The task is to find the biaxial strain in the (100) plane at which Sr2TiNbO6 (P4/mmm) has a density of 5.266 g/cm³, to within 0.009 g/cm³. Calculations with PBE, performed in the unnamed plane-wave code, provide the answer. The setup permits calculations at -0.8, 0, +0.8 and +1.6 %, and no other values can be chosen.

We begin at 0 % and obtain 5.330 g/cm³. The value obtained so far is too high. Since stretching a crystal usually lowers its density, the next run uses +0.8 %, which gives 5.268 g/cm³. This result lies within the tolerance of the target, and the search ends here.